Finding the biaxial strain in the (0001) plane that gives Ge7Sn3 (R3m) a chosen volume per atom

At what biaxial strain in the (0001) plane does the volume per atom of Ge7Sn3 (R3m) reach 27.4 Å³, to within 0.1 Å³? We answer this with calculations using GFN1-xTB in tblite. We can carry out runs at 0, +0.75, +1.5 and +2.25 % and at no other settings.

Our first calculation is made at 0 %. It gives 26.7 Å³. So far the value is too low. Physics gives a clear hint here: stretching a crystal usually gives it more volume. Following that hint, we move to +0.75 % and obtain 27.0 Å³. The last two points, joined by a straight line, reach the target at about +1.75 %. At +1.5 %, the nearest setting, the result is 27.2 Å³. A linear estimate from the last two runs puts the target near +2.25 %. The nearest setting we can use is +2.25 %, and it gives 27.5 Å³. That is close enough to the target of 27.4 Å³, so we stop.